## Data on NaLiMg2F6 (Amm2): band gap versus biaxial strain in the (100) plane

Calculations with PBEsol in VASP were used to determine at which biaxial strain in the (100) plane the band gap of NaLiMg2F6 (Amm2) comes to 6.6 eV, within 0.1 eV. Runs are available at -2, -1, 0, +1 and +2 % and at no other settings, which means the setting in question can only be one of these.

The search begins at +1 %, where the result is 6.8 eV.

As the result is too high and the direction of change is not yet known, the next run is placed at +2 %, which yields 6.6 eV.

Since the value is within the tolerance, the search ends at this run, having used two runs in total.